A series of PBE calculations in GPAW was undertaken to establish the biaxial strain in the (001) plane at which the density of WSiGe (I4mm) lies within 0.020 g/cm³ of 10.701 g/cm³. Only the settings -0.75, 0, +0.75 and +1.5 % are open to calculation in the present work.

The initial run was made at 0 % and produced 10.820 g/cm³.

The value obtained so far is too high. Since stretching a crystal usually lowers its density, the next run was made at +1.5 %, which gives 10.568 g/cm³.

A straight line through the last two runs reaches the target at about +0.71 %. The nearest available setting is +0.75 %, which gave 10.694 g/cm³.

The result is within the tolerance, so no further runs are required.